For ZnNiSn2 (P-3m1), the question was at which pressure its Fermi velocity would equal 9.17 ×10⁵ m/s, within 0.03 ×10⁵ m/s. It was answered with PBEsol calculations run in VASP. The settings open to the runs were limited to 0, 2.5, 5 and 7.5 GPa.

At 0 GPa, the first result was 8.91 ×10⁵ m/s. Starting from an extreme setting gave a value that was too low. With every remaining setting on one side, 5 GPa was tried next, and the result was 9.35 ×10⁵ m/s. A linear estimate from the last two runs put the target at about 3.0 GPa, so the next run was at 2.5 GPa, the closest setting available. It gave 9.15 ×10⁵ m/s. That value was close enough to 9.17 ×10⁵ m/s, and the search stopped there, having taken three runs.